The task is to find, among 9 crystals that contain nickel, one whose formation energy is -2.256 eV/atom to within 0.100 eV/atom. Each candidate is calculated separately with MS2 in VASP 6.6.1.

We begin from earlier calculations, which give the following mean nearest-neighbour distance for the candidates.

| candidate | structure | mean nearest-neighbour distance (Å) |
|---|---|---|
| Na2NiF6 | Fm-3m | 1.97 |
| FeNi | R-3m | 2.48 |
| Ni2RuPb | Heusler | 2.62 |
| AlNiCuAg | F-43m | 2.56 |
| K2NiF6 | Fm-3m | 2.03 |
| NbAl3Ni2 | P4/mmm | 2.53 |
| BeAlNi2 | Heusler | 2.37 |
| CdNi2Ru | Heusler | 2.58 |
| ThNi2H2 | P6/mmm | 1.89 |

The choice is guided by earlier results for crystals that contain nickel, in which a larger mean nearest-neighbour distance mostly comes with a higher formation energy. We begin with AlNiCuAg. Its formation energy comes out as -0.125 eV/atom. The result is above the target. We therefore turn to a crystal with a smaller mean nearest-neighbour distance, namely Na2NiF6 (1.97 Å), and obtain -2.180 eV/atom. This is the crystal we were looking for, so the search ends here.